## Crystals of space group P-6m2: looking for a suitable density

The question was which of 10 crystals of space group P-6m2 has a density of 9.78 g/cm³, to within 0.20 g/cm³. I calculated the density for one candidate at a time with r2SCAN in VASP 6.6.1.

The table below lists each candidate together with its mean atomic mass, known beforehand.

```
candidate,mean atomic mass (u)
VBC,24.59
AlTl3,160.03
ZrHfSO,79.44
BaLiAs,73.06
Ag3Ru7,103.11
ScGa3C3,41.45
La2YAlO6,48.97
ZrIn2S2N2,59.00
TaNbGe2,104.78
CsCdHCO3,43.76
```

Among crystals of space group P-6m2, a higher mean atomic mass usually goes with a higher density, at least in earlier results. That steered which candidates I picked. The search began with VBC, giving 5.27 g/cm³. Being below the target, this pointed towards a higher mean atomic mass, so I took TaNbGe2 next, with a mean atomic mass of 104.78 u, and got 7.95 g/cm³. Drawing a straight line through the two latest results gives about 159.54 u for the mean atomic mass. AlTl3, at 160.03 u, is the nearest of the remaining crystals, and its result was 9.72 g/cm³. This crystal fits the target, so no further candidates needed checking.